For SiGe3Sn4 (P3m1), the biaxial strain in the (0001) plane is sought at which the mean nearest-neighbour distance comes to 2.656 Å (within 0.002 Å). Calculations with r2SCAN in VASP were used for this. The available settings are limited to -1.5, 0, +1.5 and +3 %.

At 0 %, a value of 2.634 Å is obtained.

The value so far is too low. Since stretching a crystal usually moves its atoms apart, the next run uses +3 %, which gives 2.657 Å.

This falls within the tolerance, so the search is complete after two runs.

An interpolation between the calculated points places exactly 2.656 Å at roughly +2.87 %.